The question was at which biaxial strain in the (001) plane the density of GeSnO4 (Cmmm) came to 6.330 g/cm³, within 0.020 g/cm³. This was answered by PBEsol+D3(BJ) calculations in SIESTA. Settings available for the runs: -2, -1, 0, +1 and +2 %. Nothing in between could be run.

Run 1 was made at -1 % and gave 6.538 g/cm³. Result too high. Because stretching a crystal usually lowers its density, the search moved to 0 %, which returned 6.457 g/cm³. From a straight line through the last two points, the target lay at about +1.6 %. At +2 %, the nearest available setting, the result was 6.285 g/cm³. Target bracketed by 0 % and +2 %. Next run at +1 %, in between: 6.370 g/cm³. No setting met the target of 6.330 g/cm³. The neighbouring settings +1 % and +2 % bracketed it, but neither result was within the tolerance. The closest was +1 %, with 6.370 g/cm³. A straight line between the two results reached the target at about +1.5 %.